Which of 11 crystals of space group R3m that contain sulfur has a density of 4.694 g/cm³, within 0.100 g/cm³? We calculate the density one candidate at a time with PBEsol in VASP 6.6.1.

The table gives the known mean atomic mass of every candidate.

```
candidate     mean atomic mass (u)
MgZn3S4                      43.59
Zn2Cd2TeSe2S                 84.15
ScAgS2                       54.24
Cu5SeS4                      52.49
MnCdS2                       57.87
ScCuSO                       39.14
ZnBeTeS                      58.51
PtSn3SeS7                    71.22
InAgTeS                      95.59
LiSbSO                       44.19
InTlSeS                     107.56
```

The choice is guided by earlier results for crystals of space group R3m that contain sulfur: those with a higher mean atomic mass mostly have a higher density.

1. We start with Cu5SeS4, whose density comes out as 5.004 g/cm³.
2. The result exceeds the target. Next is LiSbSO, with a lower mean atomic mass of 44.19 u, which yields 4.647 g/cm³.

This crystal meets the target of 4.694 g/cm³, ending the search after two runs.